## Adjustment of thickness of a hydrogen-capped film with (110) faces to set the minimum direct gap of SiGe (zinc blende)

The minimum direct gap of SiGe (zinc blende) was to be brought to 1.882 eV, within 0.030 eV, by choice of the thickness of a hydrogen-capped film with (110) faces. The runs used HSE06@PBE in GPAW. The structures used here came from an earlier relaxation with PBE. No runs were possible between or beyond the listed settings, which were 6, 7.9, 9.9 and 11.9 Å.

At 11.9 Å, the first run gave 1.604 eV.

After the first run at an extreme setting gave a value that was too low, the search was limited to settings on one side. The result for 7.9 Å was 1.871 eV.

With this the target was reached within the tolerance. The search took two runs in total.